## Which value of the thickness of a film with (100) faces gives ZrGeTe (P4/nmm) the required work function

Let us find the thickness of a film with (100) faces at which ZrGeTe (P4/nmm) reaches a work function of 4.271 eV, to within 0.004 eV. We try settings one at a time, calculating each with GPAW 26.7.0 at the PBE level. Keep in mind that results can be obtained for 3.8, 5.8, 7.7 and 9.6 Å only, so those are the settings we can check.

The first run, at 3.8 Å, gives 4.416 eV. We began at one end of the range and got a value above the target. The search can only continue in one direction now. Trying 5.8 Å gives 4.306 eV.

Still short of the target after a step in the right direction. We try 9.6 Å, further on, and get 4.261 eV. The results at 5.8 Å and 9.6 Å lie on either side of the target. A run at 7.7 Å, between them, gives 4.271 eV. This is within the tolerance, so the search ends here.